Using the unnamed code with r2SCAN, formation energy is calculated candidate by candidate to find which of 11 crystals that contain rubidium reaches -3.184 eV/atom within 0.050 eV/atom.

As a starting point, the table below gives the mean nearest-neighbour distance of each candidate from earlier calculations.

| candidate | structure | mean nearest-neighbour distance (Å) |
|---|---|---|
| RbPb2AsBr2 | P-6m2 | 3.2001 |
| RbLuTi2O6 | Amm2 | 1.9936 |
| RbNiCl3 | P6_3/mmc | 2.6218 |
| CsRbPb2I6 | Pmn2_1 | 3.3241 |
| Cs2RbGe3I9 | P-3m1 | 3.2099 |
| CsRbNi2Cl6 | P-6m2 | 2.6378 |
| Rb5AgTe3 | P-62m | 3.2520 |
| RbScSeO | Pmm2 | 2.3558 |
| Rb4Ni3Pd3S8 | C2 | 2.5176 |
| RbNaCuBr4 | I-4m2 | 2.6479 |
| RbSn2AsBr2 | P-6m2 | 3.1536 |

Among crystals that contain rubidium, a larger mean nearest-neighbour distance has mostly gone with a higher formation energy in earlier results. The choice of candidates follows this trend.

The calculation for CsRbPb2I6 comes first and returns -1.337 eV/atom.

Since the value is too high, RbLuTi2O6 is tried next, having a smaller mean nearest-neighbour distance of 1.9936 Å. It yields -3.195 eV/atom.

This identifies the crystal sought, which concludes the search.